### Tuning the strain normal to the plane of Sr2TiSnO6 (I4/m) by biaxial strain in the (001) plane

At which biaxial strain in the (001) plane does the strain normal to the plane of Sr2TiSnO6 (I4/m) reach -1.522 %, within 0.200 %? Calculations with PBE in GPAW 26.7.0 answer this. The data set covers -2.4, -1.2, +1.2 and +2.4 % and no other settings.

The first run, at -2.4 %, gives 1.889 %.
So far the result is too high. We know that a crystal that is stretched in a plane usually gets thinner across it. This points to +1.2 %, which gives -0.818 %.
By a straight line through the last two points, the target lies at about +2.1 %. Nearest setting: +2.4 %. Result: -1.554 %.
This is within the tolerance. The search ends here.